Which value of the strain along [001] under uniaxial stress brings HfCrFe2 (P4/mmm) to the wanted mean nearest-neighbour distance

To see where the mean nearest-neighbour distance of HfCrFe2 (P4/mmm) comes to 2.4806 Å within 0.0005 Å, I varied the strain along [001] under uniaxial stress and calculated each case with PET-MAD-S 1.6 in UPET 0.3.1. Of all the settings, only -3.6, -2.4, -1.2 and 0 % are open to me for runs.

I began with 0 %, which gave 2.4887 Å.

The value so far was too high. Since stretching a crystal usually moves its atoms apart, I knew which side to go to, and the next run at −2.4 % gave 2.4806 Å. This meets the target of 2.4806 Å within the tolerance, and I ended the search after two runs.